The aim is to find the biaxial strain in the (0001) plane that gives Ga4Te3Se (P3m1) a density of 5.22 g/cm³, to within 0.01 g/cm³. Runs with PBE+D3(BJ) in GPAW 26.7.0 settle the question. Runs are available only at the following settings: 0, +0.75, +1.5 and +2.25 %.

Starting at 0 %, the calculation gives 5.38 g/cm³. The value so far is too high. Since stretching a crystal usually lowers its density, the next setting to try is +1.5 %, and it gives 5.27 g/cm³.

The last two runs, joined by a straight line, give an estimate of about +2.18 %. The next run therefore goes to +2.25 %, the nearest available setting, giving 5.21 g/cm³. This is close enough to 5.22 g/cm³, so no further runs are needed.